To find a crystal with a density of 5.8 g/cm³ (within 0.2 g/cm³) among 12 crystals of space group P2_1/c, I ran SevenNet-0 calculations in SevenNet 0.13.0, one candidate after another. The mean atomic mass of each candidate, which was already available, is shown in the table that follows.

| candidate | mean atomic mass (u) |
|---|---|
| Li2SO4 | 15.7 |
| CdGeN2 | 53.3 |
| CuF2 | 33.8 |
| ZrHfO4 | 55.6 |
| CaMgTe4 | 95.8 |
| Y2Si2O7 | 31.5 |
| CoSb2 | 100.8 |
| La2MgTiO6 | 44.6 |
| ZrTiO4 | 33.8 |
| Na2CuC2O6 | 20.9 |
| TaNbO4 | 56.3 |
| NiPdGe2 | 77.6 |

I chose candidates with one trend in mind: in earlier results for crystals of space group P2_1/c, those with a higher mean atomic mass tend to have a higher density. For CoSb2, the first candidate, the density came out as 8.2 g/cm³. Being above the target, this pointed towards a lower mean atomic mass, so I took NiPdGe2 next, with a mean atomic mass of 77.6 u, and got 8.5 g/cm³. The value for NiPdGe2 moved away from the target rather than towards it, a sign that the mean atomic mass alone doesn't decide things. Since the result is above the target, I picked CuF2, whose mean atomic mass is lower, at 33.8 u. It came out at 4.7 g/cm³. Drawing a straight line through the two latest results gives about 46.5 u for the mean atomic mass. La2MgTiO6, at 44.6 u, is the nearest of the remaining crystals, and its result was 5.9 g/cm³. This crystal fits the target, so no further candidates needed checking.